The aim is to find the share of Se replaced by Te at which the formation energy of Sb4Se3S3 (P2_1/m) reaches −0.2388 eV/atom, to within 0.0060 eV/atom. The formation energy is calculated with r2SCAN+D3(BJ) in GPAW. Calculations are available only at the following settings: 0, 16.7, 66.7, 83.3 and 100 %.

At 66.7 %, the first run yields −0.2546 eV/atom.

This is too low, and one run does not show which way to move, so a second run is made at 0 %. It gives −0.3364 eV/atom.

Drawing a straight line through the last two results gives about 80 % for the target. The run is made at 83.3 %, the nearest available setting, and yields −0.2355 eV/atom.

The result agrees with the target of −0.2388 eV/atom within the tolerance, so the search stops here.